This search varies the biaxial strain in the (001) plane for Al3GaIn4N8 (Cm). The target is a density of 5.61 g/cm³, give or take 0.01 g/cm³. The calculations use PET-OMat-S in UPET. Runs are possible only at -0.5, 0, +0.5 and +1 %.

The search begins with a run at −0.5 %, which gives 5.65 g/cm³.

So far the result is too high. Since stretching a crystal usually lowers its density, the next run uses +0.5 %. The result is 5.58 g/cm³.

A straight line through the two latest points suggests +0.07 %. Running at 0 %, as close as the settings allow, gives 5.61 g/cm³.

This result meets the target. The search stops after three runs.

The runs appear below in the order in which they were carried out.

```
strain (%)	density (g/cm³)
-0.5	5.65
0.5	5.58
0	5.61
```